At what pressure does the lattice parameter c of PbZrO3 (Amm2) come to 6.0361 Å within 0.0070 Å? I determined this with PET-OMat-S calculations in UPET. The available runs cover 0, 1.5, 3 and 6 GPa and nothing in between.

The first run, at 0 GPa, gives 6.0784 Å. At this point the value was too high, and it is known that pressure usually shortens the lattice parameters. Following that, I tried 3 GPa, which gave 6.0057 Å.

Drawing a straight line through the last two results puts the target at about 1.7 GPa. At 1.5 GPa, the nearest setting I can use, the result is 6.0404 Å. That is within the tolerance, so I ended the search here after three runs.